This search covers 10 crystals that contain magnesium. It seeks a formation energy of −2.2871 eV/atom (tolerance 0.0700 eV/atom) and calculates it with r2SCAN+D3(BJ)-ATM in the unnamed code for one candidate at a time. Each candidate's mean atomic mass is known beforehand, as listed below.

```
candidate    structure  mean atomic mass (u)
MgZnO2          Pmc2_1                 30.42
MgIn2SnO6        P-6m2                 46.86
MgAl2O4         spinel                 20.32
Mg2Zn3CdO6        P31m                 37.76
Mg2Cd2HgTe5         C2                111.20
Mg4Zn3O7          C2/m                 28.95
MgZn4S5           Imm2                 44.61
MgZnO2            R-3m                 30.42
MgGeSb2          I-42d                 85.11
MgSiP2           I-42d                 28.58
```

The choice is guided by earlier results for crystals that contain magnesium: where the mean atomic mass is higher, the formation energy is mostly higher as well.

Mg2Zn3CdO6 is run first and yields −1.9788 eV/atom. That is too high, so a crystal with a lower mean atomic mass is next: Mg4Zn3O7, at 28.95 u. It gives −2.3991 eV/atom. Too low, so next is MgZnO2 (Pmc2_1), with its higher mean atomic mass (30.42 u). It comes out at −2.2718 eV/atom. The match to −2.2871 eV/atom identifies this crystal as the one sought. Three runs were made in all.